Here it is shown how the biaxial strain in the (0001) plane can be found at which the maximum atomic spin moment of FeIr (R-3m) equals 2.61 μB to within 0.01 μB. Each run is a calculation with PBE in SIESTA. Before these calculations, the crystal structures had been relaxed with PBEsol. The choice of settings is limited, since a run can be set up only at -3, -1.5, 0, +1.5 and +3 %.

The search is started at +3 %, where 2.74 μB is obtained.
The first run was made at an end of the range, and the value obtained was too high. Only the settings on one side therefore remain, so 0 % is tried next. It gives 2.61 μB.
The target is therefore met within the tolerance, and the search ends here after two runs.